Finding a crystal with a chosen surface energy among films with (010) faces

Problem: among 9 films with (010) faces, find one with a surface energy within 0.040 J/m² of 0.452 J/m². Method: PBEsol, in GPAW 26.7.0, calculating one candidate after another.

Before the search, we gather the mean nearest-neighbour distance of each candidate from earlier calculations into a table.

```
candidate        crystal structure    film  mean nearest-neighbour distance (Å)
MnZnCdTe3(010)                Imm2   8.8 Å                                 2.64
PdS2(010)                     Pbca  11.2 Å                                 2.15
PdGe(010)                     Pnma   5.3 Å                                 2.46
Pt2Te3Se(010)                   Cm   8.0 Å                                 2.55
Pt3Se4S2(010)                 C2/m  11.1 Å                                 2.39
AlIn4As2P3(010)                 Cm   4.2 Å                                 2.44
TiIrO4(010)                   Cmmm   9.7 Å                                 1.93
ZrO2(010)                     Pnma   8.0 Å                                 1.95
YTlBr4(010)                   Cmmm  20.9 Å                                 2.83
```

We can be guided by a trend seen before in films with (010) faces: those with a larger mean nearest-neighbour distance mostly have a lower surface energy. The first candidate is PdGe(010), and its surface energy comes out as 1.298 J/m². The result is above the target. The next candidate should have a larger mean nearest-neighbour distance, so we take YTlBr4(010) (2.83 Å) and obtain 0.030 J/m². A straight line through the last two results puts the target at a mean nearest-neighbour distance of about 2.71 Å. Of the remaining crystals, MnZnCdTe3(010) comes nearest (2.64 Å), and it gives 0.330 J/m². Drawing a straight line through the last two points, we expect the target near a mean nearest-neighbour distance of 2.56 Å. The closest remaining candidate is Pt2Te3Se(010), at 2.55 Å, which yields 0.920 J/m². At this point the search stops without a match. From the results so far and the rule that guided the search, the crystal we want should have a mean nearest-neighbour distance between 2.55 Å and 2.64 Å, yet none of the untried candidates falls in that range. The closest result came from MnZnCdTe3(010), with 0.330 J/m².